**Matching a target elastic constant C12 within crystals that contain niobium**

The search looks among 12 crystals that contain niobium for one with an elastic constant C12 of 111 GPa, to within 3 GPa. Candidates are calculated one after the other with PET-OMat-S in UPET. Earlier calculations provide the volume per atom for all candidates, shown in the table.

| candidate | structure | volume per atom (Å³) |
|---|---|---|
| NbCr2MoN2 | P4mm | 10.994 |
| Nb3Cu | Cu3Au type | 16.876 |
| NbW2Si3Ge3 | I4mm | 14.895 |
| TaNbCo9W | R3m | 11.865 |
| ScNbPb4 | I422 | 26.079 |
| Nb3Ir | Pm-3n | 17.334 |
| HfNbCN | I4_1md | 11.680 |
| Nb5C2N3 | P-6m2 | 11.379 |
| TaNbCo12Mo2 | P-6m2 | 11.742 |
| Nb3ZnNi | I4mm | 16.140 |
| Ti2NbN3 | P-3m1 | 10.078 |
| Nb5C2N3 | R-3m | 11.236 |

Among crystals that contain niobium, a larger volume per atom has mostly gone with a lower elastic constant C12 in earlier results, and the search uses this as a guide.

First, Nb5C2N3 (R-3m) is calculated. Its elastic constant C12 is 181 GPa.

To bring the value down, a crystal with a larger volume per atom is chosen: Nb3ZnNi, at 16.140 Å³. It gives 134 GPa.

A straight line through the last two results puts the target at a volume per atom of about 18.540 Å³. Among the crystals left, Nb3Ir comes nearest, at 17.334 Å³, and gives 112 GPa.

That matches the target of 111 GPa, and the search stops with this crystal.